### Finding a crystal with a set band gap among crystals that contain rubidium

Runs with PBE in CP2K are used to find a crystal with a band gap of 1.495 eV, within 0.100 eV. There are 13 crystals that contain rubidium to choose from, and they are calculated one at a time.

The formation energy of each candidate is known from earlier calculations. The table lists these values.

```
candidate     structure  formation energy (eV/atom)
RbKLa2S4           C2/m                     −1.9268
RbKSeBr6       P4_2/mmc                     −1.0531
Rb4PbCl6           R-3c                     −1.7913
Rb3ScI6           Fm-3m                     −1.5463
Rb2SnPbI6        P4/mmm                     −1.0773
Cs7RbPb2Cl12        R32                     −1.8216
CsRbICl             R3m                     −1.8131
RbPH2O4           I-42d                     −1.8078
Rb4MoSeS3           R3m                     −0.8747
CsRbSnCl6         F-43m                     −1.5120
Rb2PtBr3Cl3         R3m                     −1.2448
Rb2CO3         P6_3/mcm                     −1.6512
RbAgO            I4/mmm                     −0.7674
```

For crystals that contain rubidium, earlier results link formation energy and band gap. A higher value of one mostly comes with a lower value of the other. The choice of candidates follows this.

The search starts with Rb3ScI6. The result is 2.351 eV.

The value is above the target. The next candidate should have a higher formation energy. Rb2PtBr3Cl3 has −1.2448 eV/atom, and it gives 1.516 eV.

This value is close enough to the target. No further crystal is checked.